Calculations with r2SCAN in VASP were used to find at which pressure the volume per atom of ZnHgS2 (P6_3mc) came to 22.2 Å³, within 0.1 Å³. At no setting other than 0, 1.5, 3 and 4.5 GPa was a run possible.

The search began at 0 GPa, where the calculation gave 22.7 Å³.

The result up to this point was too high. Because pressure lowers the volume per atom, the setting was changed to 3 GPa. This gave 21.7 Å³.

A straight line through the last two runs reached the target at about 1.5 GPa. The nearest available setting, 1.5 GPa, gave 22.2 Å³.

With this value inside the tolerance, the search was complete after three runs.